Using PBEsol in VASP 6.6.1, I searched for the share of Al replaced by Sc that brings the density of AlGaO3 (R-3) to 5.26 g/cm³, within 0.01 g/cm³. The available settings are 0, 25, 50, 75 and 100 %. No runs are possible between or beyond these values.

My first run was at 75 %. It gave 5.12 g/cm³.

The value is too low, and one run alone does not show the direction. A second run at 100 % gave 5.08 g/cm³.

The last step went the wrong way, so I tried 50 %, on the other side. It gave 5.19 g/cm³.

Following a straight line through the last two runs leads to about 18 %. The nearest available setting, 25 %, gave 5.21 g/cm³.

The direction was right, but the step was too short, so the next run was at 0 %. It gave 5.26 g/cm³.

Since this lies within the tolerance, no further runs were needed. The search took five runs in total.